In this example, runs with PBE in GPAW are made at different settings of biaxial strain in the (001) plane until the strain normal to the plane of Sc2Al3Mo4C3 (Cmcm) lies within 0.100 % of -0.593 %. The setting can take only the values -1.6, -0.8, +0.8 and +1.6 %, and each run uses one of these.

At +1.6 %, the starting point, the result is -1.153 %. Result so far: too low. Physical basis for the next step: a crystal that is stretched in a plane usually gets thinner across it. Next setting: +0.8 %, giving -0.581 %. Since this value is within the tolerance, no further run is needed. In total, the search took two runs.